Among 8 films with (0001) faces, one is sought whose band gap lies within 0.20 eV of 3.49 eV. Each candidate is calculated in turn with PBEsol in the unnamed plane-wave code. The mean nearest-neighbour distance of each candidate is known from earlier calculations and is listed below.

| candidate | crystal structure | film | mean nearest-neighbour distance (Å) |
|---|---|---|---|
| Ti4Al3(0001) | P6_3/m | 11.2 Å | 2.71 |
| LaOF(0001) | R-3m | 13.4 Å | 2.43 |
| Gd2O3(0001) | P-3m1 | 5.8 Å | 2.30 |
| HfSn2(0001) | P6_222 | 10.1 Å | 2.93 |
| Mn3Ni3Sn2(0001) | – | 8 Å, Ni at the surface | 2.52 |
| GeO2(0001) | P3_221 | 19.0 Å | 1.75 |
| La2O3(0001) | P-3m1 | 12.1 Å | 2.41 |
| Mn3Sn(0001) | P6_3/mmc | 8.5 Å | 2.51 |

Earlier work on films with (0001) faces shows that a larger mean nearest-neighbour distance is mostly found together with a smaller band gap, and this is used to direct the search.

The search starts with Mn3Sn(0001), which gives 0.00 eV. Since the value lies below the target, GeO2(0001) is chosen for its smaller mean nearest-neighbour distance of 1.75 Å. Its result is 3.35 eV. This crystal is therefore the one sought, and no further candidates are examined.